For Si3N4 (P6_3/m), the biaxial strain in the (10-10) plane is sought at which the band gap comes to 4.35 eV, with a tolerance of 0.02 eV. The runs are PW91 calculations performed in SIESTA 5.4.2. Prior to these calculations, all structures were relaxed with PBE. Within the present scheme, calculations are possible exclusively at -2, -1, 0, +1 and +2 %.

A first calculation at 0 % gives 4.12 eV. This is too low, and a single run does not show in which direction to move. A second run is therefore made at +1 %, giving 3.92 eV.

A straight line through the last two runs reaches the target at about -1.1 %. The nearest available setting, -1 %, gives 4.31 eV. Since the last step moved towards the target without reaching it, the setting is advanced further, to -2 %, where the value is 4.36 eV. The result is within the tolerance, so the search is complete after four runs.